Target: a lattice parameter a of 4.11 Å, within 0.01 Å. The candidates are 11 crystals of space group I-4m2. Their lattice parameter a is calculated one by one with PBE+D3 in SIESTA 5.4.2.

The mean atomic mass of every candidate is already known. It is listed below.

| candidate | mean atomic mass (u) |
|---|---|
| Zn7Se2S5 | 55 |
| Ga3SbP2 | 65 |
| ZnHg4Se5 | 126 |
| AlGa4SbAs4 | 73 |
| Mg2CdHg2S5 | 72 |
| Al2BAsP2 | 34 |
| Ga3SbAs2 | 80 |
| ZnHg4S5 | 103 |
| Cd7Se2S5 | 79 |
| Hg7Se2S5 | 123 |
| AlGa4As4N | 62 |

Among crystals of space group I-4m2, a higher mean atomic mass mostly goes with a larger lattice parameter a. Earlier results show this. The choice of candidate follows from it. A first calculation for Hg7Se2S5 gives 4.26 Å. The result is above the target. So a crystal with a lower mean atomic mass comes next: ZnHg4S5, at 103 u. It yields 4.11 Å. The match is found. The search ends here, after two runs.